The question is: what strain along [010] under uniaxial stress brings the transverse strain of AlGaIn3As5 (Cm) to −0.113 %, to within 0.030 %? The calculations use PBEsol in the unnamed code. The available settings are -1, -0.5, +0.5 and +1 %. Values between them cannot be run.

The first setting tried is −1 %, which gives 0.267 %. The next run uses +0.5 % and gives −0.134 %. This choice follows from two facts: the value so far is too high, and a crystal that is stretched in one direction usually shrinks across it. The value is close enough to the target of −0.113 %, so no further run is needed.